Screening crystals that contain carbon for a target density

I looked for a density of 9.66 g/cm³, within 0.30 g/cm³, among 13 crystals that contain carbon. Each candidate was calculated in turn, using PBE in VASP 6.6.1. For guidance I used the mean atomic mass, which is known for all of them:

```
candidate	mean atomic mass (u)
Ta2C3 (P4/mmm)	79.59
BeB2C2 (Pmmn)	10.93
Bi4C (P4/mmm)	169.59
NaPdC (P4/mmm)	47.14
Tm2MgC2 (P6mm)	77.24
W2C3 (Pm-3m)	80.74
Pd2C (antifluorite)	74.95
SiC (Ibam)	20.05
CdSb2C (I-42d)	91.99
Nb3C2 (Pm-3m)	60.55
MnC6 (P6/mmm)	18.14
CrC2 (I4/mmm)	25.34
KC (C2/m)	25.55
```

Earlier results help here. For crystals that contain carbon, those with a higher mean atomic mass mostly show a higher density. So the mean atomic mass guides the search.

Nb3C2 came first, with a result of 6.92 g/cm³. That is too low, so I picked a crystal with a higher mean atomic mass: CdSb2C, at 91.99 u. It gave 6.28 g/cm³. The result for CdSb2C moved away from the target, against the rule of thumb. So mean atomic mass isn't all that counts. I carried on with the search. To raise the result, Bi4C is chosen for its higher mean atomic mass of 169.59 u. It gives 9.75 g/cm³. This one fits, so I stopped here.